For TiTaAl10 (R-3), the task is to tune the biaxial strain in the (11-20) plane until the volume per atom is 15.81 Å³, within 0.01 Å³. Each setting is calculated with MACE-MPA-0 in MACE. Only the settings -1.5, -1, -0.5 and 0 % are available for runs.

At −1.5 %, the starting point, the result is 15.54 Å³. Our current value was too low. Physics helps here: stretching a crystal usually gives it more volume. That fixes the side of the next setting, −1 %, and the run there gave 15.63 Å³. A straight line through the last two runs reaches the target at about 0.00 %. The nearest setting available is 0 %, and it gives 15.81 Å³. This result is inside the tolerance, so the search is complete.